Among 11 films with (11-20) faces, I wanted to find one with an electron affinity of 4.05 eV, allowing 0.05 eV. Rather than calculating all of them, I computed the electron affinity with PBEsol in VASP 6.6.1 for one candidate after another.

The table below gives the band gap for each candidate, as obtained in earlier calculations.

```
candidate          crystal structure                    film  band gap (eV)
La2ZnNiO6(11-20)                 R-3                   5.5 Å           0.29
AlGaSbP(11-20)                  P3m1                  12.3 Å           0.67
AlGaInN3(11-20)                 P3m1                   4.9 Å           0.81
In3Sb2As(11-20)                 P3m1                   4.5 Å           1.17
In3SbAs2(11-20)                 P3m1                   6.6 Å           0.29
CaCdF4(11-20)                   R-3m                   7.6 Å           3.99
Zn2Cd2Te3S(11-20)                  –   9 Å, S at the surface           1.39
Mg3HgSe2S2(11-20)               P3m1                   4.1 Å           2.56
Zn2Cd2SeS3(11-20)                  –  8 Å, Se at the surface           2.11
Ga2SbAs(11-20)                   R3m                   6.3 Å           0.00
Al4GaP5(11-20)                   R3m                   7.7 Å           1.25
```

In earlier results for films with (11-20) faces, the band gap and the electron affinity have mostly moved in opposite directions, a larger band gap going with a smaller electron affinity. I follow this trend in picking the next candidate.

I began with La2ZnNiO6(11-20), for which the electron affinity comes out as 5.75 eV.

Since the value exceeds the target, the next candidate should have a larger band gap. I chose Mg3HgSe2S2(11-20) (2.56 eV) and obtained 3.51 eV.

From the last two results, a linear estimate gives a band gap of about 2.01 eV for the target. The candidate left with the closest band gap is Zn2Cd2SeS3(11-20) (2.11 eV), and it gives 3.92 eV.

The result is below the target. Moving to a smaller band gap, I took Zn2Cd2Te3S(11-20), at 1.39 eV, which gives 4.05 eV.

The search is over: this is the crystal that meets the target of 4.05 eV.